The goal is a crystal with a change in volume per atom of 0.504 %, within 0.060 %. The candidates are 12 oxygen-doped crystals. We compute them one after another with LDA in VASP 6.6.1. Known values of the distance to the site's neighbours, from earlier calculations, are listed for each candidate in the table.

```
candidate,crystal structure,defect,mean distance to neighbours (Å)
Ti2CN,R-3m,"O-doped, cell of 28 atoms",2.1694
Ga2InN3,P3m1,"O-doped, cell of 24 atoms",2.0866
Mg2SiGeN4,Pc,"O-doped, cell of 32 atoms",2.0245
MgB2,P6/mmm,"O-doped, cell of 24 atoms",1.7984
GaAl3N4,P3m1,"O-doped, cell of 32 atoms",1.9455
AlInSbN,R3m,"O-doped, cell of 28 atoms",1.7815
Hf4C3N,Pm-3m,"O-doped, cell of 32 atoms",2.3291
Ga2PN,P-4m2,"O-doped, cell of 32 atoms",2.1254
InN,wurtzite,"O-doped, cell of 36 atoms",2.2067
WMoC2,P-3m1,"O-doped, cell of 36 atoms",2.2323
In3SbP2,P3m1,"O-doped, cell of 24 atoms",2.2818
TaNb2CN2,C2,"O-doped, +2.4% biaxial strain in the (100) plane, cell of 24 atoms",2.2663
```

In earlier results for oxygen-doped crystals, a larger distance to the site's neighbours usually accompanies a smaller change in volume per atom. Candidates are chosen with this in mind.

1. The first candidate is O-doped Ti2CN. Its change in volume per atom comes out as -0.272 %.
2. The result undershoots. A smaller distance to the site's neighbours should help, so we take O-doped Ga2InN3 (2.0866 Å). It returns 0.527 %.

It matches 0.504 % within the tolerance. The search ends after two runs.